Calculations with PET-OMAD-S in UPET serve to find the pressure that brings the volume per atom of TiH2 (I4/mmm) to 6.470 Å³, to within 0.020 Å³. Calculations are available only at 0, 3, 6, 9 and 12 GPa, so the answer must be chosen from these settings.

The search begins at 0 GPa with a value of 6.951 Å³.

It is known that pressure lowers the volume per atom. The present value is too high, so the search moves to 3 GPa and obtains 6.813 Å³.

A further step in the same direction, to 6 GPa, gives 6.692 Å³, the last one having fallen short of the target.

A linear estimate places the target at about 11.5 GPa. At 12 GPa, the nearest available setting, the result is 6.457 Å³.

This meets the target of 6.470 Å³ within the tolerance, and no further runs are needed.

All runs discussed so far are collected in the following table in chronological order.

| pressure (GPa) | volume per atom (Å³) |
|---|---|
| 0 | 6.951 |
| 3 | 6.813 |
| 6 | 6.692 |
| 12 | 6.457 |